In this example, the question is which of 11 single layers that contain bromine has an electron affinity of 5.93 eV, within 0.08 eV. We calculate the electron affinity for one candidate at a time, using r2SCAN in VASP. As a preparation step, all crystal structures were relaxed with PBE. Before we start, let's look at the band gap of each candidate, as found in earlier calculations.

| candidate | band gap (eV) |
|---|---|
| ZnSnBr6 | 2.365 |
| MgSnBr6 | 2.459 |
| Mg2Br3Cl | 5.707 |
| CdSnBr6 | 2.384 |
| CrBr3 | 2.106 |
| TiBrN | 0.914 |
| ZrBrN | 2.207 |
| GeBrN | 1.868 |
| HfBrN | 2.526 |
| BrO3 | 1.285 |
| CoSBr | 0.200 |

For single layers that contain bromine, earlier results show a common pattern: when the band gap is larger, the electron affinity is mostly smaller. Let's use that to pick candidates.

Starting with GeBrN, the calculation yields 4.88 eV. Because the result is too low, we choose TiBrN, whose band gap of 0.914 eV is smaller. Its result is 5.72 eV. Using a straight line through the two latest results, the estimate is a band gap of about 0.675 eV. Of the candidates left, CoSBr (0.200 eV) is closest, and its result is 5.88 eV. This crystal matches the target, which ends the search after three runs.